Goal of this workflow: a lattice parameter a of 17.4828 Å (within 0.0200 Å) for Al2AsP (Cm), reached by adjusting the share of Al replaced by Cd. Each run is a PET-OMAD-S+D3(BJ) calculation in UPET. You can choose from 0, 5.56, 8.33 and 16.67 %. Other settings cannot be run.

To begin, we calculate at 0 %. The result is 17.0094 Å.

With the first run at the end of the range already too low, every remaining candidate lies on one side. The workflow picks 8.33 % and obtains 17.1907 Å.

We keep going the same way, now to 16.67 %, since the last step did not reach the target. The result is 17.4890 Å.

The result falls within the tolerance, which completes the search.